Our target is a mean nearest-neighbour distance of 1.936 Å for BP (wurtzite), within 0.003 Å. We vary the biaxial strain in the (11-20) plane and calculate each setting with PBEsol in Quantum ESPRESSO. At present the workflow accepts just the settings -3.6, -2.4, -1.2 and 0 %.

We begin with a run at 0 %, which gives 1.952 Å.

The result so far is too high. Since stretching a crystal usually moves its atoms apart, the search moves to -2.4 %, which gives 1.916 Å.

By a linear estimate, the target lies at about -1.1 %. The run at -1.2 %, the nearest available setting, gives 1.934 Å.

That meets the tolerance, and the search for 1.936 Å ends here.

We list the runs from this report in the table below, keeping the order in which they were made.

```
strain (%)  mean nearest-neighbour distance (Å)
0                                         1.952
-2.4                                      1.916
-1.2                                      1.934
```